I now ask what biaxial strain in the (10-10) plane brings the volume per atom of Si5PbC6 (P3m1) to 11.40 Å³, allowing a tolerance of 0.03 Å³. To find out, I carried out a series of PBEsol calculations in VASP. Calculations are available only at the following settings: -1.6, -0.8, 0, +0.8 and +1.6 %.

A first calculation at 0 % yields 11.49 Å³.

The search has so far produced a value that is too high. As stretching a crystal usually gives it more volume, the setting to try next is -1.6 %. Its result is 11.20 Å³.

On a linear estimate from the last two runs, the target lies at about -0.50 %. The next run was therefore at -0.8 %, which is as close as the settings allow, and it gives 11.34 Å³.

The search ends without a setting that satisfies the tolerance. I find the target of 11.40 Å³ enclosed by the results of the neighbouring settings -0.8 % and 0 %, yet both miss it by too much. The closest result is 11.34 Å³, for -0.8 %. Interpolating linearly between the two, I estimate that the target would be reached at about -0.48 %.

I summarise the runs of this section in the table below, keeping the order in which they were done.

| strain (%) | volume per atom (Å³) |
|---|---|
| 0 | 11.49 |
| -1.6 | 11.20 |
| -0.8 | 11.34 |